For SiC (P6_3mc), we seek the biaxial strain in the (0001) plane giving a volume per atom of 10.35 Å³, with a tolerance of 0.03 Å³, from PBEsol calculations carried out in VASP 6.6.1. Calculations are available only at -1, 0, +1 and +2 %.

The calculation at -1 %, the starting point, gives 10.17 Å³. The value so far is too low. Since stretching a crystal usually gives it more volume, the next run used 0 %, which gave 10.35 Å³. With this, the search for 10.35 Å³ is complete after two runs.